Target: a band gap of 3.9 eV, within 0.2 eV. Candidates: 13 crystals that contain zirconium. Method: RPBE in GPAW, one candidate per run. The geometries had been relaxed with PBE before the present calculations. The candidates and their known mean atomic masses:

| candidate | structure | mean atomic mass (u) |
|---|---|---|
| ZrSnSe4 | Imma | 88 |
| Zr3Au | Pm-3n | 118 |
| ZrTiSi2 | Pmn2_1 | 49 |
| ZrSi2O6 | C222 | 27 |
| ZrSn3O8 | Fmm2 | 48 |
| Zr2Co2SbP | R3m | 76 |
| Zr2HfTiS8 | C2/m | 55 |
| ZrSiO4 | I4_1/a | 31 |
| Zr3GeO8 | I-42m | 40 |
| ZrTiO4 | Cmmm | 34 |
| Ba2ZrTiO6 | Pmm2 | 51 |
| ZrNbCN | P3m1 | 53 |
| ZrTi2Pb3O9 | P-3m1 | 64 |

The search is guided by earlier results for crystals that contain zirconium, in which a higher mean atomic mass mostly came with a smaller band gap.

For ZrTiO4, the first candidate, the band gap is 2.1 eV. This is too low, so the next candidate has a lower mean atomic mass: ZrSi2O6, with 27 u. It gives 5.1 eV. Fitting a straight line to the last two points places the target near a mean atomic mass of 30 u. ZrSiO4, with 31 u, is nearest among those left and yields 4.0 eV. The search ends with this crystal.